The search covers 9 crystals that contain zinc and seeks a minimum direct gap of 0.72 eV, within 0.06 eV. The minimum direct gap of each candidate is calculated separately with LDA in VASP 6.6.1.

The following table reports the volume per atom of each candidate from earlier calculations.

| candidate | volume per atom (Å³) |
|---|---|
| ZnCd2Te2Se (Imm2) | 29.024 |
| Rb2Zn3TeN2 (P6/mmm) | 25.665 |
| Mg3ZnO4 (R-3m) | 9.118 |
| ZnCdSb3I (Cc) | 29.508 |
| Zn2C (antifluorite) | 10.942 |
| ZnAlInO4 (R3m) | 10.932 |
| MgZn3PbS5 (R3m) | 21.569 |
| ZnCd3Te4 (P-43m) | 31.516 |
| ZnCd3S4 (Cm) | 22.621 |

For crystals that contain zinc, earlier results indicate that the volume per atom and the minimum direct gap mostly move in opposite directions: a larger volume per atom tends to accompany a smaller value of minimum direct gap. The choice of candidates follows this.

1. Starting with ZnCd3S4, the minimum direct gap is found to be 1.10 eV.
2. To bring the value down, the next candidate is ZnCd2Te2Se, with a larger volume per atom of 29.024 Å³. Its result is 0.54 eV.
3. From a linear estimate, the target corresponds to a volume per atom of about 26.966 Å³. The search continues with Rb2Zn3TeN2, whose volume per atom of 25.665 Å³ is nearest, and obtains 0.76 eV.

The crystal therefore meets the requirement, and no further candidate is examined.